The question here is which biaxial strain in the (010) plane brings the volume per atom of Cu3Ag3Sn2 (Amm2) to 17.000 Å³, within 0.020 Å³. We answer it with PET-OMat-S calculations in UPET 0.3.1. The possible settings are -2, -1, 0, +1 and +2 %. Runs at other values are not an option.

The search opens at 0 %, with a result of 17.162 Å³. Physics gives a clear hint here, since stretching a crystal usually gives it more volume. As the value so far is too high, the next step is -2 %, which yields 17.003 Å³. This is close enough to the target of 17.000 Å³, and the search stops.